On the biaxial strain in the (0001) plane required for a given strain normal to the plane of Mn3Ni3AsP2 (P-6)

The question considered here is which biaxial strain in the (0001) plane gives Mn3Ni3AsP2 (P-6) a strain normal to the plane of 1.11 %, to within 0.30 %. It is answered with PBEsol calculations carried out in Quantum ESPRESSO 7.5. The set of settings at which calculations were possible is limited to -2.4, -1.2, +1.2 and +2.4 %.

A first run is made at −2.4 %, giving 2.61 %. The search has so far produced a value that is too high. As a crystal that is stretched in a plane usually gets thinner across it, the next run is made at −1.2 %, which returns 1.31 %. This value meets the target of 1.11 % within the tolerance, so no further runs are required.